Al3InN4 (I4/mmm): finding the strain along [001] under uniaxial stress that gives the wanted minimum direct gap

To find the strain along [001] under uniaxial stress at which the minimum direct gap of Al3InN4 (I4/mmm) comes to 4.100 eV, give or take 0.010 eV, I did a series of r2SCAN runs in VASP. The only settings available for runs are -1.2, 0, +1.2 and +2.4 %.

The first run, at 0 %, gives 4.032 eV.

Since the result is too low and I could not yet tell which way to move, I tried +1.2 %: 4.098 eV. That is close enough to 4.100 eV, so I ended the search here.